Locating a given band gap among crystals of space group P1

This entry documents a search among 10 crystals of space group P1 for a band gap of 2.187 eV (tolerance 0.100 eV), evaluating candidates individually with HSE06 in VASP. Prior to these calculations, all structures had been relaxed using PBE. Listed below is the mean atomic mass of each candidate, which is known beforehand.

```
candidate	mean atomic mass (u)
ZrHf3O8	62.9
Si2GePbN4O2	42.4
HfSi2SnO8	40.1
ScAgTeS	78.1
ZnAg2SiSe4	78.1
MgZn3Si4N8	27.8
LiCuAgTeS3I	66.1
Al2GaIn3P6	54.5
ZrSi2GeN4O2	30.8
ZnAl2P2I2	62.2
```

Among crystals of space group P1, a higher mean atomic mass has mostly gone with a smaller band gap in earlier results, and the search uses this as a guide.

1. Calculated first, ZrSi2GeN4O2 has a band gap of 4.663 eV.
2. The value is above the target. Next comes a crystal with a higher mean atomic mass: ZnAl2P2I2, at 62.2 u. Its result is 1.577 eV.
3. On a straight line through the last two points, the target corresponds to a mean atomic mass of approximately 56.0 u. The nearest remaining crystal, Al2GaIn3P6 (54.5 u), gives 2.159 eV.

The result is close enough to 2.187 eV, so this is the crystal that was looked for. The search took three runs.